**The work function of films with (110) faces that contain oxygen: selection of a crystal with the wanted value**

The work function is calculated with r2SCAN in the unnamed code for one candidate at a time, until one of 16 films with (110) faces that contain oxygen gives 5.299 eV within 0.100 eV. Earlier calculations give the following values of mean nearest-neighbour distance for the candidates.

| candidate | crystal structure | film | mean nearest-neighbour distance (Å) |
|---|---|---|---|
| Ag2O3(110) | Fdd2 | 4.0 Å | 1.985 |
| LaBiTe2O(110) | P4/nmm | 6.4 Å | 2.684 |
| AuO(110) | P2_1/c | 7.8 Å | 2.010 |
| Hf2SeO3(110) | – | 11 Å, Se at the surface | 2.123 |
| Ba2FeBiO6(110) | Fm-3m | 11.7 Å | 2.061 |
| ZrTi2N2O(110) | I4mm | 6.6 Å | 2.084 |
| NbSbO2(110) | – | 8 Å, Sb at the surface | 2.057 |
| RuO2(110) | Pa-3 | 6.8 Å | 1.889 |
| W3SeO5(110) | – | 10 Å, Se at the surface | 2.024 |
| V4SeO7(110) | – | 13 Å, Se at the surface | 1.916 |
| Ti4CO(110) | I4_1md | 7.4 Å | 2.060 |
| IrO2(110) | I4_1/amd | 4.1 Å | 1.917 |
| MnZn2CdO4(110) | – | 9 Å, Mn at the surface | 2.113 |
| W3SO5(110) | – | 10 Å, S at the surface | 2.001 |
| NbWO2(110) | – | 8 Å, W at the surface | 2.075 |
| VO2(110) | rutile | 6.4 Å | 1.804 |

Among films with (110) faces that contain oxygen, a larger mean nearest-neighbour distance has mostly been found together with a smaller work function in earlier calculations, and the search is guided accordingly. W3SeO5(110) is calculated first, giving 4.661 eV. Too low. A smaller mean nearest-neighbour distance is chosen next, that of IrO2(110) (1.917 Å), which yields 5.317 eV. This crystal is therefore the one that was sought, and the search ends.